Using PBEsol in Quantum ESPRESSO, we determined the biaxial strain in the (001) plane required for the mean nearest-neighbour distance of Zr3Ti3In2C2 (P-4m2) to equal 2.352 Å within 0.001 Å. Runs are available at 0, +0.75, +1.5 and +2.25 % and at no other settings.

The first calculation, at 0 %, gave 2.346 Å.

The current result was too low, and given that stretching a crystal usually moves its atoms apart, the appropriate next setting was +0.75 %. This run returned 2.352 Å.

The result is within the tolerance, and no further runs were needed. In total the search took two runs.